At which biaxial strain in the (001) plane does BaFeCoAs2 (I-4m2) attain an in-plane stress of -1.727 GPa, within 0.300 GPa? The question was addressed by a series of PBEsol calculations in GPAW 26.7.0. Runs can be carried out at -2, -1, +1 and +2 % and at no other settings.

Starting at -2 % gave -3.211 GPa. Because more stretching needs more tensile stress, a result that is too low indicates on which side the next setting lies. +1 % was therefore run, giving 1.516 GPa. A linear estimate from the last two results places the target near -1.1 %. The closest available setting is -1 %, which gave -1.568 GPa. With this result inside the tolerance, the search was concluded after three runs.